### Searching elemental crystals for a chosen estimated Vickers hardness

To find a crystal with an estimated Vickers hardness of 8.16 GPa, within 0.20 GPa, among 10 elemental crystals, we calculate the estimated Vickers hardness of the candidates one by one, with LDA in CP2K. For each candidate the bulk modulus is known from earlier calculations, and the values are as follows.

```
candidate  structure  bulk modulus (GPa)
Si              C2/m                  88
Sn          P6_3/mmc                  46
Ge           diamond                  73
Si               R-3                  90
Sn           diamond                  46
Si           diamond                  97
Si          P6_3/mmc                  97
Si              Cmcm                  84
Ge          P6_3/mmc                  73
C            diamond                 463
```

Earlier results for elemental crystals show that those with a higher bulk modulus mostly have a higher estimated Vickers hardness, and this guides the choice.

We start with Sn (diamond), which gives 4.20 GPa. We are below the target, so we move to a higher bulk modulus and take Ge (diamond) (73 GPa). The result is 8.31 GPa. The search is complete after two runs, since this crystal meets the requirement.